We searched for the biaxial strain in the (010) plane that gave TiO2 (Pbcn) a mean nearest-neighbour distance of 1.859 Å, within 0.001 Å. The calculations used PET-MAD-S 1.6+D3(BJ) in UPET. We could run the calculations at -1, -0.5, 0, +0.5 and +1 % and at no other settings.

The search began at 0 %, which gave 1.864 Å. So far the result was too high. It is known that stretching a crystal usually moves its atoms apart. That pointed to -1 % as the next setting. The run gave 1.859 Å. That met the tolerance. The search was over after two runs.